### Finding the right share of Ba replaced by Sr for a target mean nearest-neighbour distance of BaPb (Cmcm)

For BaPb (Cmcm), which share of Ba replaced by Sr brings the mean nearest-neighbour distance to 3.326 Å, give or take 0.005 Å? We find out by running PBE in Quantum ESPRESSO. Only the settings 0, 25, 50, 75 and 100 % can actually be computed here.

The first run, at 50 %, gives 3.371 Å. That is too high, and one run cannot tell us which way to go, so we try 75 % next. It gives 3.346 Å.

From a linear estimate, the target should lie near 95 %. The closest setting available is 100 %, giving 3.326 Å. That meets the target, so we stop after three runs.